The question is at which biaxial strain in the (001) plane the density of states near the Fermi level of CoSe (P4/nmm) reaches 1.01 states/eV per atom, within 0.01 states/eV per atom. Calculations with PBE+D3(BJ) in VASP provide the answer. Only the settings -2, -1, 0, +1 and +2 % can be examined, as the runs are restricted to these values.

Starting at 0 %, the calculation gives 1.14 states/eV per atom. To learn how the value responds, a second run at +2 % follows the first, too high, result. It gives 1.23 states/eV per atom.

A linear estimate based on the two most recent runs places the target near −2.9 %, so the next calculation is made at −2 %, the closest available setting. It yields 1.00 states/eV per atom. That result falls within the tolerance, which brought the search to an end.